At what shear strain between [110] and [001] does the mean nearest-neighbour distance of CsRbPb2Br6 (P4/mmm) come to 3.1601 Å, within 0.0007 Å? This is settled by calculations with Quantum ESPRESSO 7.5 using PBEsol. Because runs can be performed only at 0, +1.2, +2.4 and +3.6 %, the discussion that follows is confined to these settings.

The first run, at +1.2 %, gives 3.1703 Å. Being too high, the value calls for a second run to find the direction, and at 0 % this yields 3.1743 Å. Linear estimation from the two most recent results places the target near +4.3 %. The closest setting on offer is +3.6 %, where the result is 3.1606 Å. This value is within the tolerance of the target, so no further runs were needed, and the search was complete after three runs.